**Which of the crystals of space group Cc has the desired band gap**

The aim of this search is to find which of 12 crystals of space group Cc has a band gap of 2.46 eV, within 0.10 eV. The band gap is calculated with LDA in SIESTA for one candidate at a time. The crystal structures were not relaxed with the method used for the properties but, in a preceding step, with PBEsol.

The table below lists the candidates together with their mean atomic mass, which is already known.

```
candidate  mean atomic mass (u)
HfGe2N4                      54
HfSiN2O                      50
SiGeN2O                      29
InSbSe3                      95
Mg2SiGeO6                    25
ScSbSe3                      81
AlGa2As3                     65
BiSbSe3                     114
SiO2                         20
Nb4AsP3                      67
GaSbSe3                      86
GeSeS                        61
```

Earlier results for crystals of space group Cc indicate that a higher mean atomic mass mostly goes together with a smaller band gap. The choice of candidates was based on this. As a starting point, HfSiN2O is calculated, giving a band gap of 3.67 eV. The value exceeds the target, and the search therefore moves to a higher mean atomic mass. For AlGa2As3, with a mean atomic mass of 65 u, the result is 0.76 eV. The last two results define a straight line that reaches the target at a mean atomic mass of about 56 u. Of the candidates not yet calculated, HfGe2N4 (54 u) is closest, and its result is 1.39 eV. At this point the search comes to an end without a match. Taken together, the results so far and the rule that guided the search place the wanted crystal at a mean atomic mass between 50 u and 54 u, yet none of the candidates not yet tried falls in that interval. The closest result was that of HfGe2N4, at 1.39 eV.